For HfWO5 (Pmma), find the pressure that gives a maximum zone-centre phonon frequency without LO shift of 966 cm⁻¹, to within 3 cm⁻¹. You compute each setting with PBEsol in VASP. For this task, you pick your runs from 0, 2.5, 5 and 10 GPa and from nothing else.

The first run, at 10 GPa, gives 1023 cm⁻¹. The first value is too high, and the setting behind it already lies at the edge of the range. The remaining candidates all lie on one side, and 2.5 GPa comes next. It yields 982 cm⁻¹.

A straight line through the last two runs reaches the target at about −0.4 GPa. The nearest available setting is 0 GPa, which gives 965 cm⁻¹. With this result the search is complete.